Using GPAW 26.7.0 at the PBEsol level, we searched for the share of S replaced by Se giving TaCu3S4 (P-43m) a mean nearest-neighbour distance of 2.3215 Å, within 0.0030 Å. Calculations can only be run at the following settings: 0, 25, 50, 75 and 100 %.

A first calculation at 100 % yields 2.4360 Å. Starting from an extreme setting gave a value above the target. That leaves only the settings on one side, and 50 % comes next, at 2.3468 Å. From the last two runs, a linear estimate gives roughly 36 %. The run at 25 %, the closest available, yields 2.3294 Å. Since the last step did not go far enough, we went on to 0 %. It gives 2.3207 Å. That falls within the tolerance, which ends the search after four runs.